We search 8 crystals that contain carbon for a width of the top valence band of 4.8 eV, allowing a tolerance of 0.1 eV. Each candidate is treated individually with the unnamed code at the PBEsol level.

Previously calculated values of the volume per atom are available for all candidates and are reported in the table that follows.

\begin{tabular}{lrr}
\hline
candidate & structure & volume per atom (Å³) \\
\hline
SiC & Pm-3n & 12.6 \\
LiC & Immm & 11.4 \\
SiC & Pnma & 11.8 \\
Be2C & Fm-3m & 6.7 \\
SiC & P6\_3mc & 10.3 \\
SiC & zinc blende & 10.3 \\
SiC & wurtzite & 10.3 \\
Al3BC & P6\_3/mmc & 12.1 \\
\hline
\end{tabular}

Within crystals that contain carbon, a larger volume per atom has mostly been found together with a smaller width of the top valence band in previous results, and this observation informs which candidate is examined next.

We begin with Be2C, for which the width of the top valence band comes out as 6.0 eV. This result is too high, so a crystal with a larger volume per atom is chosen next: SiC (zinc blende), with a volume per atom of 10.3 Å³. It gives 4.8 eV. This crystal is therefore the one sought, and the search ends after two runs.